Target: a mean nearest-neighbour distance of 2.843 Å, with a tolerance of 0.040 Å. Candidates: 13 crystals of space group Fd-3m. Each is calculated in turn with LDA in GPAW. Here are the candidates with their known mean atomic masses:

```
candidate	mean atomic mass (u)
CoRh	81
ZnAg	87
SiO2	20
SnO2	50
CsAlS2	56
SnS2	61
TiS2	37
CsGaO2	59
TiO2	27
ZnCu	64
LiZn	36
InAg	111
Si3N4	20
```

Earlier results for crystals of space group Fd-3m point to a trend. A higher mean atomic mass mostly comes with a larger mean nearest-neighbour distance, so we pick candidates accordingly.

We start with SiO2. Its mean nearest-neighbour distance comes out as 1.608 Å. That's too low, so next is a crystal with a higher mean atomic mass: ZnAg, at 87 u. It gives 2.676 Å. The result is below the target, which points to a crystal with a higher mean atomic mass. For InAg, with a mean atomic mass of 111 u, the value obtained is 2.931 Å. The search ends here without a match. Going by the results so far and the rule that guided the search, the crystal we want should have a mean atomic mass between 87 u and 111 u, but none of the untried candidates falls in that range. The closest result came from InAg, at 2.931 Å.